Calculations with r2SCAN in VASP are used to find the pressure at which GeSb2Te2S2 (Cm) has a mean nearest-neighbour distance of 2.5608 Å, within 0.0005 Å. Runs are restricted to 0, 0.5, 1 and 1.5 GPa.

At 0 GPa, a value of 2.5541 Å is obtained in the first run. The first run was made at one end of the available settings, and its value was too low. Only settings on one side remain, so 1 GPa was run next. It gave 2.5605 Å. The tolerance is met, and the search is concluded after two runs.